For Lu (hcp), the strain along [0001] under uniaxial stress is varied until the volume per atom is within 0.04 Å³ of 28.58 Å³. The runs use PBE in CP2K. The available settings are limited to -2, -1, 0, +1 and +2 %.

Starting at 0 %, the result is 28.97 Å³. The last result is too high. Given that stretching a crystal usually gives it more volume, the search moves to -2 %. This setting yields 28.59 Å³. This is within the tolerance, and the search ends here.